## Matching a wanted minimum direct gap within crystals that contain phosphorus

Which of 10 crystals that contain phosphorus has a minimum direct gap of 5.95 eV, within 0.20 eV? We answer this one candidate at a time. Each calculation uses PBE in Quantum ESPRESSO 7.5. Below, each candidate appears with its known mean atomic mass.

```
candidate,structure,mean atomic mass (u)
GaInP2,Pmn2_1,62
ScPO4,I4_1/amd,23
Al3P3N8,R-3m,20
Al2Ga3As3P2,R3m,55
Li3PO4,Pnma,14
K2Zn3P2Cl2,Ima2,45
BaZnPF,P4/nmm,63
GaIn3P4,Cm,67
Al2In2SbAs2P,Pm,73
ScAlP2,P3m1,33
```

Among crystals that contain phosphorus, a higher mean atomic mass mostly goes with a smaller minimum direct gap. Earlier results show this. We use it to pick the next candidate.

We start with Al2In2SbAs2P. The result is 0.32 eV. The value falls short of the target. We pick a lower mean atomic mass. Li3PO4 has 14 u and yields 5.86 eV. This crystal is the one we were looking for. The search ends.